Selection of crystals that contain aluminium by shear modulus

Which of 12 crystals that contain aluminium has a shear modulus of 23.9 GPa, to within 3.0 GPa? To answer this, the shear modulus is calculated for individual candidates in turn, using PET-OMat-S in UPET 0.3.1. The table below lists the formation energy of each candidate, as known from earlier calculations.

<table>
<tr><th>candidate</th><th>structure</th><th>formation energy (eV/atom)</th></tr>
<tr><td>AlGa3InP5</td><td>R3m</td><td>-0.4042</td></tr>
<tr><td>Al3In3Sb4P2</td><td>Cm</td><td>-0.1374</td></tr>
<tr><td>BaMg2Al2</td><td>Cm</td><td>-0.0868</td></tr>
<tr><td>Al2Ni</td><td>antifluorite</td><td>-0.4418</td></tr>
<tr><td>AlIn2SbAs2</td><td>Imm2</td><td>-0.2175</td></tr>
<tr><td>TiAl3</td><td>Cu3Au type</td><td>-0.3765</td></tr>
<tr><td>Y2Sc3AlN6</td><td>Pmmm</td><td>-1.6214</td></tr>
<tr><td>LaPrAl2Si2</td><td>Imm2</td><td>-0.6605</td></tr>
<tr><td>Al3NiIrRu</td><td>P3m1</td><td>-0.7804</td></tr>
<tr><td>AlGa2P2N</td><td>I-4m2</td><td>-0.3443</td></tr>
<tr><td>Al2CuPt</td><td>P4mm</td><td>-0.3722</td></tr>
<tr><td>Al3Ga2InAs2P4</td><td>Cm</td><td>-0.4406</td></tr>
</table>

Previous results for crystals that contain aluminium suggest that a higher formation energy is mostly accompanied by a lower shear modulus. The next candidate is chosen on this basis. The first candidate is AlGa3InP5, whose shear modulus comes out as 43.5 GPa. To lower the result, the next crystal has a higher formation energy: Al3In3Sb4P2, at -0.1374 eV/atom. Its calculation gives 22.9 GPa. This crystal meets the target of 23.9 GPa within the tolerance and is the one sought.